Search over strain along [001] under uniaxial stress for V3Ni2 (I4/mmm), target mean nearest-neighbour distance 2.4776 Å within 0.0010 Å, using HSE06 in the unnamed code. The settings are limited to -1, 0, +1 and +2 %.

At 0 % the result is 2.4914 Å. The value is above target. One run does not show which way to go, so -1 % is tried next, giving 2.4978 Å. By a linear estimate the target lies at about +2.2 %. Next run at +2 %, the nearest setting: 2.4774 Å. This meets the target: +2 %, with 2.4774 Å, after three runs.